Screening crystals of three elements by longitudinal speed of sound

Using PBE in GPAW, we calculate the longitudinal speed of sound of 14 crystals of three elements one after another until one reaches 6.549 km/s within 0.200 km/s.

For each candidate, the volume per atom is known from earlier calculations and appears in the table below.

| candidate | structure | volume per atom (Å³) |
|---|---|---|
| BaMoO3 | cubic perovskite | 13.421 |
| CaMoO3 | cubic perovskite | 12.338 |
| In3AsP2 | P3m1 | 27.283 |
| CsNaF2 | R-3m | 20.113 |
| Mg2GeO4 | P-3m1 | 11.451 |
| Ga4As3P | P-43m | 23.277 |
| Si2Ge3Sn | P3m1 | 24.561 |
| SiSn3C4 | P-43m | 14.684 |
| Cd3PbSe4 | Pm-3m | 25.080 |
| Ba2Ta2O7 | Fd-3m | 15.131 |
| Na3AsSe4 | P-42_1c | 25.772 |
| MoSiAs | P4/nmm | 15.579 |
| Al5AsP4 | I-4 | 21.426 |
| CuAgCl2 | P3m1 | 23.331 |

We rely on earlier results for crystals of three elements, in which a larger volume per atom mostly accompanies a lower longitudinal speed of sound, to select among the candidates.

The search begins with Mg2GeO4, which yields 6.940 km/s. To bring the value down, we select CaMoO3, whose volume per atom of 12.338 Å³ is larger, and obtain 7.403 km/s. The calculation for CaMoO3 runs against the rule of thumb and moves away from the target, so factors besides volume per atom play a role. We continue. Since the result is too high, the next candidate has a larger volume per atom. For Ba2Ta2O7 (15.131 Å³), we obtain 5.989 km/s. A linear estimate from the last two points suggests a volume per atom near 14.025 Å³. The closest remaining candidate is BaMoO3, at 13.421 Å³, giving 6.574 km/s. This crystal therefore matches the target of 6.549 km/s, and the search stops after four runs.